For HfRh3 (Cu3Au type), the aim was to find the biaxial strain in the (001) plane at which the Fermi velocity came to 4.431 ×10⁵ m/s, to within 0.008 ×10⁵ m/s. This was done by calculations with PBEsol, using VASP. Only the settings -3.6, -2.4, -1.2 and 0 % were open to calculation.

The search began at −2.4 %, where the value came out at 4.476 ×10⁵ m/s. As the result lay above the target and the direction was not yet known, a second run was made at −1.2 %. This gave 4.437 ×10⁵ m/s. With this value inside the tolerance, the search was complete after two runs.